The task is to find, among 8 crystals that contain magnesium, one with a maximum zone-centre phonon frequency without LO shift of 334.65 cm⁻¹, within 10.00 cm⁻¹. Candidates are calculated one after another with PBEsol in GPAW. From earlier calculations we already know the bulk modulus of every candidate, as the following table shows.

\begin{tabular}{lrr}
\hline
candidate & structure & bulk modulus (GPa) \\
\hline
MgZnCd2O4 & P3m1 & 109.08 \\
Mg4TeSe3 & P3m1 & 44.17 \\
Li3Mg & Fm-3m & 19.24 \\
Mg3TeSe2 & I-4m2 & 43.64 \\
MgTeO4 & Cmcm & 55.98 \\
MgZn2SeS2 & P3m1 & 65.94 \\
CaMgS2 & P4/mmm & 68.21 \\
LiMg2Pt & Heusler & 75.30 \\
\hline
\end{tabular}

For crystals that contain magnesium, earlier results suggest that the maximum zone-centre phonon frequency without LO shift is mostly higher where the bulk modulus is higher. We use this as a guide.

MgTeO4 is the first candidate. Its result is 841.31 cm⁻¹. Since the result is above the target, the next candidate should have a lower bulk modulus. We choose Li3Mg (19.24 GPa), which gives 334.50 cm⁻¹. So Li3Mg is the crystal we were looking for, with a result of 334.50 cm⁻¹.